Which of 11 crystals that contain indium has a volume per atom of 19.37 Å³ within 0.70 Å³? Candidates are calculated one after the other with PET-OMat-S in UPET.

The table below gives the mean atomic mass for each candidate.

\begin{tabular}{lr}
\hline
candidate & mean atomic mass (u) \\
\hline
YGaIn2O6 (P-6m2) & 48.43 \\
Al5InAs5P (Cm) & 54.61 \\
GaInAsN (P3m1) & 68.37 \\
In2SbAs (R-3m) & 106.58 \\
Ga4In2AsN5 (Cm) & 54.46 \\
InSbTeS2 (Imm2) & 85.66 \\
Al2GaInSb4 (P1) & 90.69 \\
MgInSb (half-Heusler) & 86.96 \\
In2CuO4 (spinel) & 51.03 \\
In2AsP (Cm) & 83.88 \\
ScIn3N4 (Pc) & 55.68 \\
\hline
\end{tabular}

The selection uses a trend from earlier results for crystals that contain indium: where the mean atomic mass is higher, the volume per atom is mostly larger.

The first candidate is In2SbAs. Its volume per atom comes out as 26.24 Å³.

Since the value is above the target, Al2GaInSb4 is chosen next for its lower mean atomic mass of 90.69 u. It yields 31.65 Å³.

The result for Al2GaInSb4 does not follow the trend in mean atomic mass. The search is continued with this in mind. Since the value is above the target, ScIn3N4 is chosen next for its lower mean atomic mass of 55.68 u. It yields 15.72 Å³.

Fitting a straight line to the last two points, the target corresponds to a mean atomic mass near 63.70 u. GaInAsN, at 68.37 u, is the nearest candidate left and yields 19.53 Å³.

With this result the target of 19.37 Å³ is met. This is the crystal sought.